The goal is the isotropic strain at which Hf (hcp) has a pressure of 9.3 GPa, to within 0.8 GPa. Each run uses PBE in the unnamed plane-wave code. Only -3, -2.5, -2, -1.5, -1, -0.5, +0.5, +1, +1.5, +2 and +2.5 % are open to calculation.

The first setting tried is +2.5 %. It yields −7.0 GPa. Current value: too low. Because compressing the lattice raises the pressure, we move to +2 %. Result: −5.7 GPa. Assuming a straight line through the last two runs, the target falls at about −3.77 %. The nearest setting, −3 %, gives 11.4 GPa. A straight line through the last two results points to −2.39 %. The nearest setting we can use is −2.5 %. It gives 9.2 GPa. Close enough to the target of 9.3 GPa. The search ends after four runs.